The search covers 13 crystals with the Heusler structure, looking for a shear modulus of 37.4 GPa with a tolerance of 3.0 GPa. Each candidate is calculated separately with PBE in VASP. Earlier calculations give the mean nearest-neighbour distance of each candidate, listed in the table below.

```
candidate  mean nearest-neighbour distance (Å)
Al2AgPd                                  2.714
Ni2AuSn                                  2.686
Li2LaGa                                  2.985
ScInPd2                                  2.853
FeRu2Sn                                  2.693
Al2CoIr                                  2.552
ScAuHg2                                  2.982
Zn2AgAu                                  2.755
Al2CoCu                                  2.528
LiRu2W                                   2.615
ScInNi2                                  2.722
Mg2MnIn                                  2.967
TiTaMo2                                  2.772
```

Within crystals with the Heusler structure, those with a larger mean nearest-neighbour distance have mostly shown a lower shear modulus in earlier results, and the selection follows this rule.

First, Li2LaGa is calculated, giving a shear modulus of 23.3 GPa. The value is too low, which points to a smaller mean nearest-neighbour distance. The next candidate, Mg2MnIn at 2.967 Å, gives 12.9 GPa. The step to Mg2MnIn led away from the target, against the rule of thumb, so the mean nearest-neighbour distance cannot be the whole story. The search carries on. With the result below the target, the search moves to a smaller mean nearest-neighbour distance and takes ScInPd2 (2.853 Å), which gives 38.4 GPa. The target of 37.4 GPa is met by ScInPd2, at 38.4 GPa, after three runs.